### The pressure needed for a target minimum optical phonon frequency in ZnO (wurtzite)

The question for this entry: at which pressure does the minimum optical phonon frequency of ZnO (wurtzite) reach 82 cm⁻¹, within 1 cm⁻¹? We answer it with PBEsol calculations in Quantum ESPRESSO. Only 0, 4, 8 and 12 GPa are available as settings for a run.

We start at 8 GPa and get 78 cm⁻¹.
Too low, but one point says nothing about the direction. A second run at 12 GPa gives 72 cm⁻¹.
Drawing a straight line through the last two points puts the target near 5.3 GPa. So we go to 4 GPa, which gives 83 cm⁻¹.
The result lies within the tolerance, and we stop the search at this point.